Which pressure gives TiTaNbC3 (P-3m1) a volume per atom of 10.51 Å³, within 0.01 Å³? This is found by calculation, with PBEsol in VASP 6.6.1. Calculations are limited to 0, 2, 4 and 8 GPa.

At 0 GPa, the first calculation gives 10.65 Å³. So far the result is too high. It is known that pressure lowers the volume per atom. The search therefore moves to 2 GPa, which gives 10.58 Å³.

On a linear estimate the target lies at about 4.0 GPa. The nearest setting that can be used is 4 GPa. It gives 10.51 Å³. That meets the target of 10.51 Å³ within the tolerance, so no further runs are needed.